We calculate the formation energy of 9 crystals that contain hafnium one by one with PBE in CP2K 2026.2 until one reaches -0.5427 eV/atom within 0.0900 eV/atom. Earlier calculations provide the mean nearest-neighbour distance of each candidate, listed below.

```
candidate	structure	mean nearest-neighbour distance (Å)
HfGeO4	I4_1/a	1.86
Hf2TiNbSi4	Pmmm	2.63
HfTaCN	R3m	2.23
ZrHfO4	P2_1	2.08
Zr4HfNb2N7	C2/m	2.25
ZrHfPb2O6	Fm-3m	2.25
ZrHfSe4	P-4m2	2.69
Hf3SnC4	P-43m	2.18
ZrHfAsC	P4/mmm	2.55
```

Earlier results for crystals that contain hafnium show that those with a larger mean nearest-neighbour distance mostly have a higher formation energy, and this guides the choice.

Our first calculation, for Zr4HfNb2N7, yields a formation energy of -1.6064 eV/atom. Too low. We therefore turn to ZrHfAsC, whose mean nearest-neighbour distance is larger at 2.55 Å, and obtain -0.5967 eV/atom. The result identifies this crystal as the one sought, which completes the search.